Calculations with PBE in the unnamed plane-wave code were used to find which of 10 films that contain yttrium has a band gap of 1.22 eV, within 0.10 eV. We calculated one candidate at a time.

For each candidate, the mean nearest-neighbour distance has been calculated previously. The values are collected below.

```
candidate          crystal structure                    film  mean nearest-neighbour distance (Å)
YTaGa6(100)                     I4mm                  10.0 Å                                 2.79
Y2ZnPt(110)                   P4/mmm                   5.0 Å                                 2.86
YScInN3(010)                    Imm2                   7.1 Å                                 2.29
YSc3Al2In3N9(010)                  –  7 Å, Al at the surface                                 2.17
YNbBe2Si2(11-20)               P-3m1                   5.6 Å                                 2.40
KNaY2F8(11-20)                     –  8 Å, Na at the surface                                 2.24
Ba2YCu3O6(101)                P4/mmm                   7.4 Å                                 2.01
YCu(110)                   CsCl type                   9.7 Å                                 2.86
Y2ScAlO6(11-20)                P-6m2                   7.1 Å                                 1.98
YSc3In3Bi2N9(010)                  –  7 Å, Bi at the surface                                 2.28
```

Among films that contain yttrium, a larger mean nearest-neighbour distance mostly goes with a smaller band gap, according to earlier results. We use this to guide the search. We started with Y2ScAlO6(11-20), which gave 3.21 eV. To lower the result, the next candidate needed a larger mean nearest-neighbour distance. YScInN3(010), with 2.29 Å, gave 1.20 eV. It is therefore the crystal that was looked for. The search required two runs.